At which biaxial strain in the (10-10) plane does the in-plane stress of LiTaO3 (R3c) reach -5.394 GPa, within 0.500 GPa? Calculations with r2SCAN in the unnamed code answer this question. Runs are restricted to -1.6, -0.8, +0.8 and +1.6 %, and no intermediate settings can be computed.

At +0.8 %, the first run gives 2.406 GPa. It is known that more stretching needs more tensile stress. As the current value is too high, the next setting is -0.8 %, and it gives -2.513 GPa. A straight line through the last two runs reaches the target at about -1.74 %. The nearest available setting is -1.6 %, which gives -5.123 GPa. That is close enough to -5.394 GPa, so the search stops after three runs.